The task is to find which of 14 films with (11-20) faces has an electron affinity of 4.82 eV, within 0.06 eV. The electron affinity is calculated for one candidate at a time with PBE+D3(BJ) in CP2K. The crystal structures were relaxed beforehand with PBEsol.

The band gap of each candidate is known from earlier calculations and is listed below.

| candidate | crystal structure | film | band gap (eV) |
|---|---|---|---|
| ZnS(11-20) | wurtzite | 11.3 Å | 2.63 |
| CdZnS2(11-20) | R3m | 3.9 Å | 2.44 |
| Si4Ge2SnC3(11-20) | P3m1 | 3.5 Å | 0.77 |
| Al3AsP2(11-20) | P3m1 | 9.8 Å | 0.89 |
| Cd2HgSeS2(11-20) | P3m1 | 4.2 Å | 1.82 |
| NaSbTeSe(11-20) | R3m | 4.2 Å | 1.58 |
| In2PN(11-20) | P3m1 | 5.7 Å | 0.62 |
| Al3P2N(11-20) | P3m1 | 5.4 Å | 0.73 |
| InGaZnO4(11-20) | R3m | 5.0 Å | 1.15 |
| Zn3CdO4(11-20) | P3m1 | 8.2 Å | 1.02 |
| Al4SbAsP2(11-20) | R3m | 4.0 Å | 1.95 |
| Mg5Zn3Hg2O10(11-20) | – | 8 Å, Hg at the surface | 1.69 |
| GaInSbP(11-20) | R3m | 8.4 Å | 0.87 |
| ZnSiP2(11-20) | P3m1 | 3.7 Å | 1.58 |

Among films with (11-20) faces, a larger band gap has in earlier results mostly gone with a smaller electron affinity, and the selection is made accordingly.

1. For ZnSiP2(11-20), the first candidate, the calculation gave 4.24 eV.
2. The value lies below the target. The next calculation was for Zn3CdO4(11-20), which has a smaller band gap (1.02 eV), and the result was 4.85 eV.

This identifies the crystal in question, and no further candidates were examined.